Search over share of In replaced by Al for a target estimated Vickers hardness in In4Sb3As (P-43m)

The aim is to find the share of In replaced by Al at which the estimated Vickers hardness of In4Sb3As (P-43m) reaches 3.38 GPa, within 0.07 GPa. This is determined by calculations with MACE-MPA-0 in MACE. The runs are restricted to the settings 0, 25, 50, 75 and 100 %.

At 50 %, the first calculation yielded 3.23 GPa. As the result lies below the target and the trend is not yet known, a second point was calculated at 0 %, with the result 2.69 GPa.

A straight line through the last two runs reaches the target at about 64 %. The nearest available setting, 75 %, gave 3.58 GPa. No setting meets the target. The target of 3.38 GPa lies between the results for the neighbouring settings 50 % and 75 %, but neither is within the tolerance. The closest result, 3.23 GPa, was obtained with 50 %. Linear interpolation between the two results reaches the target at about 61 %.